## ZnTe (P6_3mc): pressure required for a target mean nearest-neighbour distance

The pressure is sought at which ZnTe (P6_3mc) has a mean nearest-neighbour distance of 2.6240 Å, within 0.0030 Å, using calculations with Stillinger-Weber in LAMMPS. No settings other than 0, 1, 2 and 4 GPa were accessible to the calculations.

The search starts at 4 GPa, which gives 2.5856 Å.

The value so far is too low. Since pressure usually brings the atoms closer together, the next setting is 1 GPa, which gives 2.6250 Å. The search thus ends after two runs, the target of 2.6240 Å being met within the tolerance.